### Matching a wanted density among crystals that contain sulfur

The search covers 10 crystals that contain sulfur. The goal is a density of 3.60 g/cm³, within 0.20 g/cm³. One by one, candidates get a PBE+D3(BJ) calculation in GPAW. The mean atomic mass of every candidate is already known. The table lists it.

| candidate | structure | mean atomic mass (u) |
|---|---|---|
| ReMo2Se3S3 | Cm | 79 |
| ReSeS | P-6m2 | 99 |
| Ga2SeS | R3m | 63 |
| Na2SO4 | Fddd | 20 |
| HfW3S8 | P-6m2 | 82 |
| Re2TeS3 | P3m1 | 99 |
| TaSn2Se2S4 | P-3m1 | 78 |
| LaNbS4 | Cm | 60 |
| ZrTiS4 | P-6m2 | 45 |
| VPtSe2S2 | P2/m | 78 |

A rule of thumb guides the next pick. In earlier results for crystals that contain sulfur, those with a higher mean atomic mass mostly have a higher density.

1. The first candidate is VPtSe2S2. Its density comes out at 6.88 g/cm³.
2. To bring the value down, we need a lower mean atomic mass. ZrTiS4 has 45 u and gives 3.72 g/cm³.

The result is within the tolerance of the target value. This crystal is the answer.